We look for the pressure at which SrHfCu2Sb4 (P4mm) has a lattice parameter a of 4.2154 Å, within 0.0040 Å. The runs use PET-MAD-S 1.6 in UPET. Admissible settings: 0, 2, 4 and 6 GPa. No intermediate values can be computed.

First run: 0 GPa, result 4.2455 Å. With the value too high, the next setting is chosen on the side indicated by physics: pressure usually shortens the lattice parameters. This gives 2 GPa, with the result 4.2139 Å.

This meets the target 4.2154 Å within the tolerance. The search ends, having taken two runs. By interpolation between the runs, 4.2154 Å lies at about 1.91 GPa.